The biaxial strain in the (001) plane is sought at which CsHgF3 (cubic perovskite) has a minimum direct gap of 2.610 eV, with a tolerance of 0.010 eV. Calculations with PBEsol in VASP decide the question. The set of permitted settings is restricted to -1.2, 0, +1.2 and +2.4 %.

Run 1: at +1.2 %, result 2.481 eV.

Result below target, direction unknown. Second run at 0 %: 2.604 eV.

With this result the target of 2.610 eV is reached within the tolerance, and the search stops.